**Search over pressure for a target lattice parameter a in CaAg2S2 (P-3m1)**

Using r2SCAN in VASP 6.6.1, the pressure is varied until the lattice parameter a of CaAg2S2 (P-3m1) lies within 0.010 Å of 3.942 Å. Only the settings 0, 5, 10 and 20 GPa were available for the runs.

The search begins at 0 GPa, with a result of 4.178 Å. With the value too high, the choice of the next setting follows from the fact that pressure usually shortens the lattice parameters. It is 5 GPa, with a result of 4.095 Å. A straight line through the last two runs reaches the target at about 14.2 GPa. The nearest available setting is 10 GPa, which gives 4.034 Å. The last two runs, joined by a straight line, point to about 17.5 GPa. The run is made at 20 GPa, the nearest available setting, with a result of 3.946 Å. That result lies close enough to 3.942 Å, so no further run is needed.